Pressure needed for a chosen lattice parameter c in TiTaAl2 (Pmmm)

The lattice parameter c of TiTaAl2 (Pmmm) should come to 5.621 Å, give or take 0.004 Å. We vary the pressure and compute the lattice parameter c with PBE in SIESTA. The search is limited to 0, 1.5, 3 and 6 GPa. Runs at other settings are not possible.

A first calculation at 0 GPa returns 5.662 Å.
The value so far is too high. Since pressure usually shortens the lattice parameters, the next setting is 1.5 GPa. It gives 5.643 Å.
A straight line through the last two points gives about 3.2 GPa. The nearest available setting is 3 GPa. It yields 5.624 Å.
This lies within the tolerance of the target. The search took three runs.